# Finding a crystal with a given change in volume per atom among point defects in crystals that contain selenium

Here is the question. Which of these 10 point defects in crystals that contain selenium has a change in volume per atom of 0.54 %, within 0.09 %? We calculate the change in volume per atom one candidate at a time, with PBE+D3(BJ) in VASP 6.6.1.

We start from what earlier calculations give us. That is the distance to the site's neighbours of every candidate, listed below.

| candidate | crystal structure | defect | mean distance to neighbours (Å) |
|---|---|---|---|
| VSe2 | CdI2 type | Cl-doped, cell of 27 atoms | 2.51 |
| HfSe2 | CdI2 type | Lu-doped, cell of 27 atoms | 2.75 |
| Bi2Sb2Te5Se | P-1 | Pb-doped, cell of 30 atoms | 3.14 |
| Ga4Se3S | P3m1 | As-doped, cell of 32 atoms | 2.43 |
| WSeS | P-6m2 | N-doped, cell of 24 atoms | 2.00 |
| Ta2Se | P4/nmm | Hf-doped, cell of 24 atoms | 2.82 |
| Sb4Te3Se3 | P-1 | Cl-doped, cell of 30 atoms | 3.13 |
| W3MoSe7S | P3m1 | Ta-doped, cell of 36 atoms | 2.56 |
| WMoSe4 | Pmma | P-doped, cell of 24 atoms | 2.41 |
| Se | P3_221 | 5.56% Te | 2.63 |

For point defects in crystals that contain selenium, a larger distance to the site's neighbours mostly goes with a larger change in volume per atom. That is what earlier results show. So it guides which candidate we pick.

1. Take N-doped WSeS first. It gives -1.19 %.
2. The value is below the target. Next comes a crystal with a larger distance to the site's neighbours: Ta-doped W3MoSe7S, at 2.56 Å. Its result is 0.44 %.
3. The last two results define a straight line. That line reaches the target near a distance to the site's neighbours of 2.59 Å. So we take Se with 5.56% Te, at 2.63 Å, and get 1.95 %.

Look at the window first. By our rule and the results, the distance to the site's neighbours we want sits between 2.56 Å and 2.63 Å. Now look at what is left to try. Nothing untried lands between those two values. The nearest result came from Ta-doped W3MoSe7S, with 0.44 %.